# Crystals that contain zirconium: locating a crystal with a chosen bulk modulus

This search covers 10 crystals that contain zirconium. We seek a bulk modulus of 250 GPa within 6 GPa. Each candidate is calculated in turn with PET-OMat-S in UPET 0.3.1.

Earlier calculations give the formation energy of each candidate:

| candidate | structure | formation energy (eV/atom) |
|---|---|---|
| ZrNiGe | half-Heusler | -0.7703 |
| ZrHf3Nb2N6 | P3m1 | -1.5267 |
| Zr2TaGe6 | C222 | -0.4430 |
| ZrNbMoC2 | R3m | -0.5055 |
| Zr2VZn3 | R-3m | -0.1626 |
| ZrTa2N3 | P-6 | -1.3458 |
| ZrNbSi4 | F222 | -0.5347 |
| ZrTi6PtSi8 | Pm | -0.6910 |
| Zr2ZnAl2Ni | C2/m | -0.4437 |
| ZrTiSi3Ge | C222 | -0.4907 |

For crystals that contain zirconium, formation energy and bulk modulus mostly move in opposite directions in earlier results. A higher formation energy therefore suggests a lower bulk modulus. A first calculation, for ZrNbMoC2, gives 207 GPa. Below the target, the search moves to a lower formation energy and takes ZrNiGe (-0.7703 eV/atom). This gives 139 GPa. The value for ZrNiGe moved away from the target. Thus formation energy is not the only factor. We go on. Since the value is too low, we try ZrHf3Nb2N6. Its formation energy of -1.5267 eV/atom is lower. The result is 253 GPa. The result is close enough to 250 GPa, so this is the crystal looked for.